The share of In replaced by Al at which the shear modulus of InAs (zinc blende) reaches 40.2 GPa, within 0.8 GPa, was sought by calculations at the PET-MAD-S 1.6 level with UPET. No runs can be carried out except at 0, 25, 50, 75 and 100 %.

Initially, 50 % was used, and 31.1 GPa was obtained.

The first value lies below the target. To establish which way to proceed, a second run was carried out at 75 %. The result was 35.2 GPa.

The last step went in the right direction but not far enough. The next run was therefore made further on, at 100 %, and gave 40.1 GPa.

This lies within the tolerance, and the search is ended.